I was looking for one among 11 crystals of space group Cmmm with a volume per atom of 9.66 Å³, to within 0.20 Å³. Each candidate was calculated in turn in GPAW 26.7.0 using revPBE.

Each candidate's mean atomic mass was known in advance and is given here.

```
candidate	mean atomic mass (u)
TiSnO4	38.4
Sc2AlInN4	36.0
HfSiO4	45.1
NbSi	60.5
TiSi	38.0
VW	117.4
GeSnO4	42.6
GeSn3O8	46.4
SiGeO4	27.5
SiSn3O8	42.7
ZrSiO4	30.6
```

Among crystals of space group Cmmm, earlier results showed mean atomic mass and volume per atom mostly rising together: a higher mean atomic mass usually meant a larger volume per atom. This guided the choice.

First I calculated NbSi. Its volume per atom was 16.04 Å³. Too high, so I moved to a lower mean atomic mass and tried SiGeO4, whose mean atomic mass is 27.5 u. The result was 9.07 Å³. The last two points, on a straight line, pointed to a mean atomic mass of about 30.3 u. Among the remaining crystals, ZrSiO4 with 30.6 u was closest. It gave 10.69 Å³. After three runs, I stopped the search with nothing found. The target was 9.66 Å³. The results and the search rule put the wanted mean atomic mass between 27.5 u and 30.6 u, and no candidate left untried had a mean atomic mass there. The nearest we got was SiGeO4, with 9.07 Å³.